One at a time, 8 crystals of space group R3m that contain phosphorus are calculated with LDA in SIESTA until one has a minimum direct gap of 1.312 eV, within 0.050 eV.

The formation energy of every candidate is already known from earlier calculations. The values are these.

| candidate | formation energy (eV/atom) |
|---|---|
| Ga4InAsP4 | -0.324 |
| ZnAlPS | -0.715 |
| ZnInPS | -0.444 |
| ZnGaPS | -0.585 |
| AlInP2 | -0.380 |
| Ga7As5P2 | -0.344 |
| AlGa4AsP4 | -0.421 |
| Al5As3P2 | -0.534 |

Earlier results for crystals of space group R3m that contain phosphorus show that those with a higher formation energy mostly have a smaller minimum direct gap. This guides the choice here, though the rule is drawn from crystals of space group R3m that contain phosphorus only.

ZnAlPS is calculated first and gives 2.188 eV. Above the target, so the search moves to a higher formation energy. Al5As3P2, with -0.534 eV/atom, gives 2.208 eV. The result for Al5As3P2 moved away from the target, against the rule of thumb. So formation energy is not all that counts. The search continues. Since the value is too high, Ga7As5P2 is chosen for its higher formation energy of -0.344 eV/atom. Its result is 0.815 eV. On a linear estimate the target needs a formation energy of about -0.412 eV/atom. Among the remaining candidates, AlGa4AsP4 is closest at -0.421 eV/atom. Its result is 1.327 eV. This is the crystal in question, and the search ends.